## Searching crystals that contain germanium for a chosen maximum zone-centre phonon frequency without LO shift

Among 12 crystals that contain germanium, one with a maximum zone-centre phonon frequency without LO shift of 1138.7 cm⁻¹, within 30.0 cm⁻¹, is wanted. The calculations are done with PET-MAD-S 1.6 in UPET, candidate by candidate. We start from the mean nearest-neighbour distance of each candidate, which earlier calculations have already provided:

| candidate | structure | mean nearest-neighbour distance (Å) |
|---|---|---|
| Si3Ge4Sn3 | R3m | 2.4954 |
| Ge3P4 | P6_3/m | 2.3299 |
| GeSn3C2 | Cmc2_1 | 2.2707 |
| Zr3GeO8 | Pmmm | 2.0191 |
| TaWGe | P3m1 | 2.6427 |
| CuAg5Ge2 | Pm | 2.7688 |
| CaGeCS | Pmm2 | 2.1896 |
| GeSn6Pb9 | R3m | 2.8704 |
| TiNbGeC | R3m | 2.2975 |
| Si7Ge | Cm | 2.3588 |
| ZrNbGe4 | F222 | 2.6818 |
| Si2Ge3C7 | Cm | 1.7265 |

For crystals that contain germanium, a larger mean nearest-neighbour distance has mostly gone together with a lower maximum zone-centre phonon frequency without LO shift in earlier results, and this helps us decide which candidate to try.

1. We begin with CuAg5Ge2. Its maximum zone-centre phonon frequency without LO shift comes out as 170.7 cm⁻¹.
2. Too low. The next choice is Si2Ge3C7, with a smaller mean nearest-neighbour distance of 1.7265 Å, and it yields 1133.5 cm⁻¹.

This result meets the tolerance, so this crystal is the one we wanted.